The aim here is to find the biaxial strain in the (001) plane that gives Sr2HfTiO6 (I4/m) a minimum direct gap of 2.90 eV, within 0.01 eV. I ran the calculations with PBEsol in GPAW 26.7.0. The available settings are -1.5, -1, -0.5 and 0 %. No runs are possible between or beyond these values.

At -1 %, the first run gave 2.86 eV.

The value is too low, and one run alone does not show the direction. A second run at -1.5 % gave 2.90 eV. Since this lies within the tolerance, no further runs were needed. The search took two runs in total.